Goal: a work function of 3.419 eV for V2C (CdI2 type), within 0.006 eV, by choice of thickness of a film with (10-10) faces. The runs are done with PBEsol in VASP. The choice of settings is limited to 5, 7.5, 9.9 and 12.4 Å.

A first run at 7.5 Å returns 3.316 eV.

The result falls short of the target. A second run at 12.4 Å is needed to see the trend, and it yields 3.293 eV.

Moving this way made things worse, so we turn to 5 Å. This gives 3.416 eV.

This meets the target of 3.419 eV within the tolerance, and the search stops.